### Locating the pressure at which CaHfO3 (cubic perovskite) attains a given volume per atom

We seek the pressure at which the volume per atom of CaHfO3 (cubic perovskite) equals 12.7 Å³ to within 0.1 Å³. The calculations use r2SCAN as implemented in VASP. Runs are limited to 0, 3, 6, 9 and 12 GPa, and no intermediate settings are available.

We begin at 0 GPa, which gives 13.5 Å³. Physically, pressure lowers the volume per atom. As the value so far is too high, the next run was made with 3 GPa, which yields 13.2 Å³. A straight line through the last two runs reaches the target at about 8.0 GPa. The nearest available setting is 9 GPa, which gives 12.9 Å³. From the last two runs, a linear estimate puts the target at roughly 13.0 GPa. The run at 12 GPa, the nearest available setting, gives 12.7 Å³. The deviation from the target is now within the tolerance. In all, four runs were made.